### Identification of a crystal with a given band gap among crystals of space group Cm

The question addressed was which of 11 crystals of space group Cm attains a band gap of 1.9 eV, within 0.1 eV. The band gap was calculated successively for single candidates, using revPBE with ABINIT 10.8.3. The calculations were based on structures relaxed in advance with PBE. Known values of the mean atomic mass for the candidates are listed as follows.

```
candidate	mean atomic mass (u)
HfTi2GeO8	39.6
HfGeSn2O8	51.4
Cd3Pb2TeSe4	119.5
Mg3CdO4	31.2
Zn2Cd3TeSe4	91.1
ZnPb4Te3S2	134.1
Si4Ge3SnC2	47.3
Si5Ge8Sn3	67.3
Zr2HfGeO8	46.8
Zr2TiTaSi8	53.0
MgZn2O3	33.8
```

Earlier results for crystals of space group Cm show that those with a higher mean atomic mass mostly have a smaller band gap. This is used to guide the choice of candidates. ZnPb4Te3S2 was calculated first, yielding a band gap of 0.8 eV. A result below the target was obtained, so Zn2Cd3TeSe4 was selected, having a lower mean atomic mass of 91.1 u. The calculation gave 0.7 eV. For Zn2Cd3TeSe4, the deviation from the target increased, in contradiction to the rule of thumb. Factors other than the mean atomic mass must contribute, and further candidates were considered. Since the last result was too low, a candidate with a lower mean atomic mass was taken. For Zr2TiTaSi8 (53.0 u), 0.0 eV was obtained. Contrary to the rule of thumb, the result for Zr2TiTaSi8 departed from the target. The mean atomic mass alone is thus insufficient as a guide, and the search was continued. Since the last result was too low, a candidate with a lower mean atomic mass was taken. For Mg3CdO4 (31.2 u), 1.9 eV was obtained. The search was concluded with Mg3CdO4, whose value of 1.9 eV meets the target of 1.9 eV. Altogether, four runs were needed.